**Dependence of the minimum direct gap of ZnCd3S4 (Cm) on strain along [001] under uniaxial stress**

For ZnCd3S4 (Cm), the strain along [001] under uniaxial stress is varied until the minimum direct gap is within 0.004 eV of 1.140 eV. All runs use PBEsol in GPAW 26.7.0. Runs exist for 0, +1, +2 and +3 % only. Other settings are not covered.

The search starts at 0 %, which gives 1.194 eV. Result of the first run, at an extreme setting: too high. Settings on one side are therefore excluded, and +2 % is run next. It gives 1.141 eV. This value meets the target within the tolerance, and the search is finished after two runs.